Among 9 crystals of space group C222, we look for one whose effective electron mass is 1.04 mₑ, allowing 0.02 mₑ. Each candidate's effective electron mass is calculated in turn using PBE in CP2K.

We begin from the minimum direct gaps obtained in earlier calculations, shown for each candidate in the table that follows.

| candidate | minimum direct gap (eV) |
|---|---|
| Zr3HfS8 | 0.353 |
| Zr2GeO6 | 4.606 |
| Si2SnO6 | 3.197 |
| Al2SbAs | 1.197 |
| GePb2O6 | 0.607 |
| GeC2O6 | 3.877 |
| ZrHfGe2O8 | 2.683 |
| Zr3HfO8 | 4.038 |
| Si2CO6 | 6.869 |

For crystals of space group C222, earlier results indicate that the minimum direct gap and the effective electron mass mostly rise together, with a larger minimum direct gap going with a larger effective electron mass. We let this guide the search.

1. Al2SbAs is calculated first, and its effective electron mass is 0.14 mₑ.
2. Since the result is below the target, we turn to a crystal with a larger minimum direct gap, namely Si2CO6 (6.869 eV). It gives 1.05 mₑ.

We have therefore found the crystal in question and can stop here.